**Adjusting pressure to reach a chosen minimum direct gap in HfSnO4 (P-4m2)**

Calculations with PBEsol in GPAW 26.7.0 were used to find the pressure that brought the minimum direct gap of HfSnO4 (P-4m2) to 2.111 eV, within 0.010 eV. Only the settings 0, 3, 6, 9 and 12 GPa were available for runs.

A first calculation at 0 GPa gave 2.034 eV. The result of the first run, made at an end of the range of settings, was too low. That left only the settings on one side. 3 GPa was tried next and gave 2.116 eV. The result lay within the tolerance, so the search stopped there.